## Locating a target effective hole mass among crystals of space group Amm2

For a set of 11 crystals of space group Amm2, a candidate with an effective hole mass of 0.19 mₑ, within 0.03 mₑ, was sought. The calculations were performed with Quantum ESPRESSO 7.5 and PBEsol, one candidate at a time.

The following table lists the candidates together with their band gap, taken from earlier calculations.

| candidate | band gap (eV) |
|---|---|
| MgZnCd2O4 | 0.35 |
| CrMoO6 | 1.49 |
| MgZnCd2Se4 | 0.95 |
| AlGa2InP4 | 1.05 |
| Zn2Cd2TeSeS2 | 0.55 |
| Mg3CdH6F2 | 2.56 |
| AlGaIn2AsP3 | 0.70 |
| MgZn2CdO4 | 0.67 |
| Zn3HgTe4 | 0.50 |
| Ga3AlN4 | 2.22 |
| PbTiO3 | 1.92 |

The choice of the next candidate was based on earlier results for crystals of space group Amm2, according to which a larger band gap is mostly accompanied by a larger effective hole mass.

A value of 0.48 mₑ was obtained for the first candidate, MgZn2CdO4. Since the value exceeded the target, Zn3HgTe4, with a smaller band gap of 0.50 eV, was calculated next, yielding 0.11 mₑ. A straight line through the last two results put the target at a band gap of about 0.54 eV. Of the candidates left, Zn2Cd2TeSeS2 came nearest, at 0.55 eV, and gave 0.20 mₑ. Since this result lies within the tolerance, the search was concluded with this crystal.